Determination of the biaxial strain in the (0001) plane that gives Rb4TiPtF12 (P-3m1) a specified volume per atom

This memo describes a search for the biaxial strain in the (0001) plane at which Rb4TiPtF12 (P-3m1) has a volume per atom of 15.79 Å³, with a tolerance of 0.02 Å³. The calculations use PBEsol in GPAW 26.7.0. Calculations are available only at the following settings: -2.4, -1.6, -0.8 and 0 %.

The starting point is 0 %. The result there is 16.08 Å³. With the result too high, the next setting is chosen on the side indicated by physics: stretching a crystal usually gives it more volume. The run at -0.8 % returns 15.93 Å³. Using a linear estimate from the last two runs, the target lies at about -1.55 %. The nearest available setting, -1.6 %, gives 15.80 Å³. This is within the tolerance of the target, and the search ends.